We search 12 crystals that contain tin for a mean nearest-neighbour distance of 3.0361 Å, within 0.0400 Å, calculating one candidate at a time with LDA in SIESTA 5.4.2. The mean atomic mass of each candidate is already known and is listed below.

| candidate | structure | mean atomic mass (u) |
|---|---|---|
| SiSn5C6 | P31m | 57.8 |
| SiSn | R3m | 73.4 |
| GeSn | rock salt | 95.7 |
| CuAuSn | I4/mmm | 126.4 |
| CuSn2 | Cmmm | 100.3 |
| ZrSiSnC | P3m1 | 62.5 |
| InSnBiTe4 | R3m | 136.1 |
| Si5Sn | P3m1 | 43.2 |
| GeSn | zinc blende | 95.7 |
| SnPb | R-3m | 163.0 |
| CdSn2As2 | R-3m | 99.9 |
| NbSiSnC | R3m | 62.9 |

For crystals that contain tin, earlier results indicate that the mean nearest-neighbour distance is mostly larger where the mean atomic mass is higher. The choice of candidates follows this.

A first calculation for SnPb gives 3.3887 Å.

Above the target, the search moves to a lower mean atomic mass and takes CuAuSn (126.4 u). This gives 2.6458 Å.

A straight line through the last two results puts the target at a mean atomic mass of about 145.6 u. Of the remaining candidates, InSnBiTe4 comes nearest (136.1 u) and gives 3.0332 Å.

The crystal matches the target value 3.0361 Å within the tolerance, which ends the search.